Among 10 crystals that contain cadmium, which one has a formation energy equal to −2.1009 eV/atom, to within 0.0500 eV/atom? We answer this by calculating the formation energy of candidates in turn, using PBEsol in the unnamed plane-wave code. The table below gives the mean nearest-neighbour distance of each candidate, taken from earlier calculations.

| candidate | mean nearest-neighbour distance (Å) |
|---|---|
| ZnGa2CdCu2S6 (P1) | 2.293 |
| CdSiO3 (R-3) | 1.868 |
| CdAg5Sn2 (Pmm2) | 2.925 |
| CdSn5O6 (Cm) | 2.158 |
| Cd5S4O (I-4m2) | 2.429 |
| LiCdBi (P4/nmm) | 2.967 |
| CdCu2SiTe4 (I-42m) | 2.578 |
| Zn4Cd8Te4Se5S3 (P1) | 2.516 |
| Cd6TeSe3S2 (P2) | 2.611 |
| Cd4Ni (I4/mmm) | 2.610 |

Previous results for crystals that contain cadmium suggest that a larger mean nearest-neighbour distance generally accompanies a higher formation energy. The choice of candidate is guided by this. Take Cd6TeSe3S2 first. Its calculated formation energy is −0.4640 eV/atom. That is too high, so we turn to a crystal with a smaller mean nearest-neighbour distance: CdSiO3, whose mean nearest-neighbour distance is 1.868 Å. It gives −2.0899 eV/atom. With this result we have found the crystal sought, and the search ends.